Using PBEsol in ABINIT 10.8.3, we searched for the share of Br replaced by I that brings the band gap of NaBrO3 (P2_13) to 3.800 eV, with a tolerance of 0.020 eV. The set of settings we were able to run comprises 0, 25, 50, 75 and 100 % and nothing else.

Our starting point was 0 %, where the calculation gave 4.427 eV. Since the first result was too high and had come from a setting at the edge of the range, every remaining candidate lay on a single side of it. The search moved to 50 %, and this run gave 3.860 eV. Since the previous step moved the right way without reaching the target, the next run was placed further on, at 75 %, giving 3.798 eV. This lies within the tolerance, so the search ended here after three runs.

The following table gathers the runs covered so far and keeps them in the order in which they were done.

| share replaced (%) | band gap (eV) |
|---|---|
| 0 | 4.427 |
| 50 | 3.860 |
| 75 | 3.798 |